# Target volume per atom for Cd4SeS3 (P3m1): search over share of Se replaced by Te

The share of Se replaced by Te is sought at which Cd4SeS3 (P3m1) has a volume per atom of 25.94 Å³, to within 0.07 Å³. The volume per atom is calculated with Stillinger-Weber using LAMMPS. Calculations are available only at the following settings: 0, 33.3, 66.7 and 100 %.

The search starts at 100 %, with a result of 26.87 Å³.

The first run used the extreme setting at one end of the available range, and its value was already too high. Only settings on one side of it could therefore bring the value down, and the next run used 33.3 %, which gave 25.99 Å³. This lies within the tolerance of the target value, and the search ends here.